# Searching crystals that contain sulfur for a wanted bulk modulus

Here is the question. Which of these 9 crystals that contain sulfur has a bulk modulus of 151 GPa, within 2 GPa? We calculate the bulk modulus one candidate at a time, with PET-OMat-S in UPET 0.3.1. Here is the mean nearest-neighbour distance of each candidate. We know these from earlier calculations.

```
candidate   structure  mean nearest-neighbour distance (Å)
SrAg2S2         P-3m1                                2.734
Sn4Te2SeS5         Cm                                2.678
Cd3Hg2SeS4        R3m                                2.586
Mg3CdSe2S2       Cmm2                                2.523
MoS2O9           Cmmm                                1.691
Ti2FeSeS2          C2                                2.461
BeCd2Se2S        Imm2                                2.352
CdPb4Te4S         R3m                                3.136
ZnBiS            Pnma                                2.532
```

Earlier results give us a hint for crystals that contain sulfur. Those with a larger mean nearest-neighbour distance mostly have a lower bulk modulus. We let this guide the choice.

The first candidate is CdPb4Te4S. Its bulk modulus comes out at 39 GPa.

The value is below the target. Next comes a crystal with a smaller mean nearest-neighbour distance: BeCd2Se2S, at 2.352 Å. Its result is 54 GPa.

The result is too low, so the next mean nearest-neighbour distance should be smaller. MoS2O9 has 1.691 Å. It gives 152 GPa.

That is close enough to the target. This crystal is the one, and it took three runs to find.